Which of 11 crystals that contain palladium has a linear thermal expansion coefficient at 300 K of 21 ×10⁻⁶/K, within 1 ×10⁻⁶/K? The linear thermal expansion coefficient at 300 K is calculated with PET-OMAD-S in UPET 0.3.1, one candidate at a time. Previously calculated values of bulk modulus are as follows.

```
candidate      structure  bulk modulus (GPa)
CsRb3Pd2C4            Cm               33.22
Rb2PdC2            P-3m1               34.21
CaPd2Ge2          I4/mmm               91.95
Pd3PtAs8             R-3              124.11
CaPd2        cubic Laves              104.42
LuPd2Sn          Heusler              120.41
ScPd2Sn          Heusler              128.01
PdO             P4_2/mmc              166.61
ScAlPd2          Heusler              132.91
PdPt3         Cu3Au type              254.42
Mg4Ag3PdSb4        P-43m               66.49
```

Among crystals that contain palladium, those with a higher bulk modulus have mostly had a smaller linear thermal expansion coefficient at 300 K in earlier results, and the search uses this as a guide.

The calculation for Mg4Ag3PdSb4, chosen first, gives a linear thermal expansion coefficient at 300 K of 18 ×10⁻⁶/K. The result is too low. The next candidate, Rb2PdC2, has a lower bulk modulus (34.21 GPa) and gives 21 ×10⁻⁶/K. The search ends here, since this crystal meets the target within the tolerance.